For VB2 (P6/mmm), runs with LDA in VASP were used to locate the pressure that gives a Fermi velocity of 5.16 ×10⁵ m/s ± 0.01 ×10⁵ m/s. Results exist for the settings 0, 5, 10 and 15 GPa only. Intermediate settings were not computed.

The first run, at 0 GPa, gives 5.07 ×10⁵ m/s. A value that is too low at the outermost setting leaves only one direction open. This was the outcome of the first run, and the search continued with 10 GPa, which gave 5.26 ×10⁵ m/s. A straight line through the last two runs reaches the target at about 4.7 GPa. The nearest available setting is 5 GPa, which gives 5.17 ×10⁵ m/s. The result is close enough to 5.16 ×10⁵ m/s, so no further runs are needed. The search took three runs.

All of the runs described in this section appear in the table below, ordered as they were performed.

| pressure (GPa) | mean Fermi velocity (×10⁵ m/s) |
|---|---|
| 0 | 5.07 |
| 10 | 5.26 |
| 5 | 5.17 |